The biaxial strain in its plane is varied until the minimum direct gap of WTeSe (single layer) lies within 0.020 eV of 1.214 eV. The minimum direct gap is obtained with PBE in FLEUR. Only the settings 0, +0.8, +1.6 and +2.4 % are available for calculation.

At +2.4 %, the first run yields 1.103 eV.

A value that is too low at the end of the range leaves only one direction open. This was the case for the first run. The next run used +1.6 %. The calculation gave 1.180 eV.

The change was in the right direction but too small. A run further on, at +0.8 %, gives 1.264 eV.

The search ends without a setting that meets the tolerance. The two neighbouring settings +0.8 % and +1.6 % bracket the target of 1.214 eV. Their results both lie outside the tolerance. The closest result is 1.180 eV, obtained with +1.6 %. Interpolating linearly between them gives about +1.28 %.